Finding the pressure that gives GaInAsP (Pmm2) a set lattice parameter a

Find, with r2SCAN in VASP, the pressure that gives GaInAsP (Pmm2) a lattice parameter a of 4.0327 Å within 0.0040 Å. The calculations can be run at 0, 0.5, 1 and 2 GPa and at no other setting.

The first run, at 0.5 GPa, gives 4.0530 Å.

Pressure usually shortens the lattice parameters. With the value too high, the search moves to 2 GPa, which gives 4.0248 Å.

The results at 0.5 GPa and 2 GPa bracket the target, so 1 GPa is tried next: 4.0433 Å.

No setting meets the tolerance. 1 GPa and 2 GPa are neighbours whose results bracket 4.0327 Å, and the closer one is 2 GPa (4.0248 Å). Linear interpolation puts the target near 1.57 GPa.

Each run described so far appears below, first to last.

```
pressure (GPa)	a (Å)
0.5	4.0530
2	4.0248
1	4.0433
```